This search covers 11 crystals that contain titanium. The target is a density of states near the Fermi level of 0.419 states/eV per atom, within 0.030 states/eV per atom. PBEsol calculations in Quantum ESPRESSO are run for one candidate at a time.

Earlier calculations give the mean nearest-neighbour distance for every candidate. The following table lists them.

```
candidate                  mean nearest-neighbour distance (Å)
TiPbS3 (cubic perovskite)                               2.5454
TiNiSi2 (P4/mmm)                                        2.5716
Ti3Cu (Cu3Au type)                                      2.7692
TiTaPb2O6 (P4/mmm)                                      2.1330
Ti3CdC (Pm-3m)                                          2.2687
Ti3In (Cu3Au type)                                      2.9051
TiTaSi2Ge2 (C2)                                         2.5715
TiWSi2 (Pmn2_1)                                         2.5022
HfTiNbC3 (I4mm)                                         2.1729
HfTi3N4 (Cmmm)                                          2.1281
TiAlCu2 (Heusler)                                       2.5776
```

Among crystals that contain titanium, a larger mean nearest-neighbour distance mostly goes with a higher density of states near the Fermi level. The search uses this rule to choose the next candidate.

The search begins with TiWSi2, which gives a density of states near the Fermi level of 0.484 states/eV per atom. Too high, so we move to a smaller mean nearest-neighbour distance. The candidate is Ti3CdC, at 2.2687 Å. The calculation yields 0.715 states/eV per atom. Contrary to expectation, Ti3CdC moved the result away from the target. The mean nearest-neighbour distance is only a rough guide. To bring the value down, HfTi3N4 is taken next, with a smaller mean nearest-neighbour distance of 2.1281 Å. It gives 0.404 states/eV per atom. This crystal fulfils the target of 0.419 states/eV per atom. The search is complete.